# Tuning the band gap of NaTaO3 (cubic perovskite) by share of Ta replaced by Nb

Calculations with HSE06@PBE in GPAW 26.7.0 are used to determine the share of Ta replaced by Nb at which NaTaO3 (cubic perovskite) has a band gap of 4.0 eV, within 0.1 eV. Before these calculations, all structures had been relaxed using LDA. Runs can be carried out at 0, 25, 50, 75 and 100 %, and at no other settings.

For the first run, at 50 %, the value obtained is 3.8 eV. Because the value falls short of the target and one run gives no direction, the next calculation is made at 0 %, with the result 4.2 eV. A linear estimate based on the last two results gives about 25 %. At 25 %, the nearest available setting, the value is 4.0 eV. This lies within the tolerance, and the search ends.

All calculations made in the course of the search appear in the following table, in chronological order.

```
share replaced (%),band gap (eV)
50,3.8
0,4.2
25,4.0
```